I wanted to find the biaxial strain in the (0001) plane at which the density of BN (P6_3/mmc) reaches 2.27 g/cm³, within 0.01 g/cm³, using LDA calculations in GPAW. Only the settings -2, -1, 0, +1 and +2 % are open to me for calculations.

The first run, at 0 %, gave 2.37 g/cm³. The last value was too high. Because stretching a crystal usually lowers its density, I chose +1 % for the next run, and it gave 2.32 g/cm³. From a straight line through the last two runs I expected the target near +2.0 %. The run at +2 %, the nearest setting, gave 2.27 g/cm³. The result lies within the tolerance of the target, so no further runs are needed.

Below I list the complete set of runs described so far, ordered as they were made.

```
strain (%)	density (g/cm³)
0	2.37
1	2.32
2	2.27
```